**Finding the share of Si replaced by Ge at which Si3N4 (P6_3/m) reaches a wanted mean nearest-neighbour distance**

I search for the share of Si replaced by Ge at which the mean nearest-neighbour distance of Si3N4 (P6_3/m) comes to 1.8061 Å, accepting a deviation of 0.0050 Å. Each run is a PBEsol calculation in the unnamed code. For the calculations, I am limited to 0, 33.3, 50, 83.3 and 100 %.

A first run at 0 % yields 1.7360 Å. Starting from the extreme setting gave a value that is too low, so I move inward to 33.3 %. The result is 1.7484 Å. The last step went the right way but not far enough, so I go on to 50 %. It gives 1.7622 Å. Still not far enough. I move on to 83.3 % and obtain 1.8070 Å. The result lies within the tolerance, and I end the search. Interpolation between the runs places exactly 1.8061 Å near 82.6 %.